This part records a search among 13 carbon interstitials for a defect formation energy of 3.56 eV, within 0.20 eV. Each candidate was calculated on its own with PBE in the unnamed code. Earlier calculations give the maximum shift of a host atom for all candidates. I list them below.

| candidate | crystal structure | defect | max. shift of a host atom (Å) |
|---|---|---|---|
| TaMoN2 | P-3m1 | C interstitial, cell of 33 atoms | 0.611 |
| FeNiPt | Cm | C interstitial, cell of 37 atoms | 0.153 |
| Ti | hcp | C interstitial, cell of 37 atoms | 0.054 |
| Ta4Co2N | Fd-3m | C interstitial, cell of 29 atoms | 0.091 |
| Ge | R-3 | C interstitial, cell of 33 atoms | 0.858 |
| HfTa2Mo2C5 | C2/m | C interstitial, cell of 31 atoms | 0.348 |
| BaBiO3 | C2/m | C interstitial, cell of 31 atoms | 1.052 |
| AlNi | R-3m | C interstitial, cell of 33 atoms | 0.106 |
| Ru2SiGe | P2_1 | C interstitial, cell of 33 atoms | 0.428 |
| W3Mo | Cmmm | C interstitial, cell of 37 atoms | 0.364 |
| ZrSi | Pnma | C interstitial, cell of 33 atoms | 0.200 |
| Ni3Pt | Cu3Au type | C interstitial, cell of 33 atoms | 0.052 |
| W2SiC | P6_3/mmc | C interstitial, cell of 33 atoms | 0.155 |

Earlier results show that, among carbon interstitials, a larger maximum shift of a host atom mostly goes with a higher defect formation energy. This guided which candidate I tried next.

First I calculated the C interstitial in W2SiC and got 0.72 eV.

To bring the value up, I turned to a crystal with a larger maximum shift of a host atom. That was the C interstitial in TaMoN2, at 0.611 Å, which gave 3.84 eV.

Too high. I picked the C interstitial in Ru2SiGe next, with a smaller maximum shift of a host atom of 0.428 Å, and obtained 3.43 eV.

Since this result is within the tolerance, I stopped here. This is the crystal the search was for.